## Choice of the pressure for a wanted mean nearest-neighbour distance in Si3N4 (P6_3/m)

The task is set for Si3N4 (P6_3/m). At which pressure does its mean nearest-neighbour distance come to 1.7276 Å, within 0.0010 Å? Calculations with PBEsol in GPAW are used to answer this. Only the settings 0, 3, 6 and 9 GPa are available for runs.

A first run at 3 GPa gives 1.7345 Å. 9 GPa is chosen next. The reason is that the current value is too high and pressure usually brings the atoms closer together. The run at 9 GPa gives 1.7220 Å. From a linear estimate, the target is expected near 6.3 GPa. So 6 GPa is used, as the closest setting. The result is 1.7281 Å. The target of 1.7276 Å is therefore reached within the tolerance. The search stops here.

A summary of every run is given in the following table, in the order of calculation.

```
pressure (GPa)  mean nearest-neighbour distance (Å)
3                                            1.7345
9                                            1.7220
6                                            1.7281
```